## Which of the crystals of space group R3 has the wanted band gap

Target: a band gap of 2.56 eV, give or take 0.10 eV. Candidates: 15 crystals of space group R3. Method: PBEsol in VASP, one crystal per run. For every candidate, the formation energy is available from earlier calculations. They are listed below.

| candidate | formation energy (eV/atom) |
|---|---|
| LaLu2AlO6 | −3.33 |
| ScAl2Ga5O12 | −2.44 |
| CuAuSn2 | −0.14 |
| SrYTiB2O7 | −2.85 |
| TiAl2BiO6 | −2.51 |
| Li2Nb2S3O3 | −1.68 |
| Ga5InP6 | −0.35 |
| Co3PdSi4 | −0.61 |
| BaScNbPbO6 | −2.83 |
| KLiTaNbS6 | −0.96 |
| Al4NiAg3 | −0.17 |
| Al8AsP7 | −0.42 |
| Li7TiO6 | −2.10 |
| Lu3YO6 | −3.55 |
| Sc3SbO6 | −2.99 |

Earlier results on crystals of space group R3 link the two properties. Where the formation energy is higher, the band gap is mostly smaller, and this guides which candidate to try.

Starting with Al8AsP7, we get a band gap of 0.90 eV.

Since that is too low, we pick a crystal with a lower formation energy, namely Li2Nb2S3O3 at −1.68 eV/atom. It gives 0.65 eV.

Li2Nb2S3O3 went the wrong way, against the rule of thumb. The formation energy does not decide everything. We continue. Since that is too low, we pick a crystal with a lower formation energy, namely LaLu2AlO6 at −3.33 eV/atom. It gives 3.85 eV.

On a straight line through the last two points, the target needs a formation energy of roughly −2.66 eV/atom. Nearest among those left: TiAl2BiO6, at −2.51 eV/atom. It gives 0.00 eV.

A straight line through the last two results puts the target at a formation energy of about −3.06 eV/atom. Of the candidates left, Sc3SbO6 comes nearest, at −2.99 eV/atom, and gives 2.59 eV.

That settles it. This crystal is the one looked for.